The question is which of 11 crystals of space group P6/mmm that contain boron reaches a formation energy of -0.297 eV/atom, within 0.020 eV/atom. I compute the candidates one by one with PBE in VASP. The volume per atom of each candidate is known from earlier calculations and is listed below.

```json
[
  {"candidate": "YVCo3B", "volume per atom (Å³)": 12.62},
  {"candidate": "LaYV8B2", "volume per atom (Å³)": 15.54},
  {"candidate": "La3Co13B2", "volume per atom (Å³)": 13.48},
  {"candidate": "TbCo4B", "volume per atom (Å³)": 12.37},
  {"candidate": "LuCo3B2", "volume per atom (Å³)": 10.64},
  {"candidate": "Nd3Mn11B4", "volume per atom (Å³)": 13.53},
  {"candidate": "Tm3Fe11B4", "volume per atom (Å³)": 12.14},
  {"candidate": "Dy3Co11B4", "volume per atom (Å³)": 11.81},
  {"candidate": "LaCo4B", "volume per atom (Å³)": 12.98},
  {"candidate": "SmYFe8B2", "volume per atom (Å³)": 13.13},
  {"candidate": "YB2", "volume per atom (Å³)": 12.08}
]
```

Earlier results for crystals of space group P6/mmm that contain boron show that those with a larger volume per atom mostly have a higher formation energy. I used this to choose among the candidates.

1. I start with Nd3Mn11B4, whose formation energy comes out at -0.118 eV/atom.
2. To bring the value down, I pick TbCo4B, with a smaller volume per atom (12.37 Å³), and get -0.296 eV/atom.

It matches the target of -0.297 eV/atom, so the search ends with this crystal.